Calculations with rVV10 in Quantum ESPRESSO 7.5 are made for one candidate at a time to find which of 9 crystals that contain sulfur has a minimum optical phonon frequency of 78 cm⁻¹ to within 2 cm⁻¹.

For each candidate, the mean nearest-neighbour distance from earlier calculations is as follows.

| candidate | mean nearest-neighbour distance (Å) |
|---|---|
| WS2 (R3m) | 2.4402 |
| AlS (P6_3/mmc) | 2.3413 |
| WS2 (P6_3/mmc) | 2.4405 |
| ZrS3 (P2_1/m) | 2.3711 |
| WMoTe3S (P3m1) | 2.6710 |
| Al4TeSeS2 (P3m1) | 2.4720 |
| Pb2SeS (P4/nmm) | 3.0181 |
| NaNbS2 (P6_3/mmc) | 2.6024 |
| MoS2 (P6_3/mmc) | 2.4355 |

Earlier results for crystals that contain sulfur show that those with a larger mean nearest-neighbour distance mostly have a lower minimum optical phonon frequency. This guides the choice of candidates.

Run 1: NaNbS2, 56 cm⁻¹. Below target. The next candidate, Al4TeSeS2, has a smaller mean nearest-neighbour distance of 2.4720 Å and returns 22 cm⁻¹. Al4TeSeS2 deviates from the expected trend: its value moved away from the target. Mean nearest-neighbour distance alone does not determine the outcome. Continuing. Since the result is below target, ZrS3 is chosen for its smaller mean nearest-neighbour distance of 2.3711 Å. It gives 79 cm⁻¹. That matches the target of 78 cm⁻¹, so this crystal is the one sought. The search is complete after three runs.